Using MACE-MPA-0 in MACE, we look for the biaxial strain in the (10-10) plane at which Si9Ge5 (R3m) reaches a volume per atom of 20.53 Å³, allowing a deviation of 0.09 Å³. The calculations can only be run at the following settings: -3, -1.5, 0, +1.5 and +3 %.

Our first run is at 0 %. It gives 21.36 Å³.

As stretching a crystal usually gives it more volume, and the present value is too high, the search moves towards -3 %. With this setting we obtain 20.53 Å³.

This result is close enough to the target of 20.53 Å³, and the search stops after two runs.